Rigid-ion Morse calculations in LAMMPS 22 Jul 2025 are used to find the pressure at which the mean nearest-neighbour distance of ZrTiO4 (I4_1md) equals 1.9784 Å to within 0.0010 Å. Runs are available at 0, 3, 6, 9 and 12 GPa and at no other settings.

At 0 GPa, the starting point, the calculation yields 1.9813 Å. The value obtained so far is too high. Since pressure usually brings the atoms closer together, the next run uses 3 GPa, which gives 1.9742 Å. We therefore have to stop without a setting that meets the target. The results for 0 GPa and 3 GPa bracket the target of 1.9784 Å, but both miss the tolerance. 0 GPa comes closest, giving 1.9813 Å. A straight line between the two results crosses the target at about 1.2 GPa.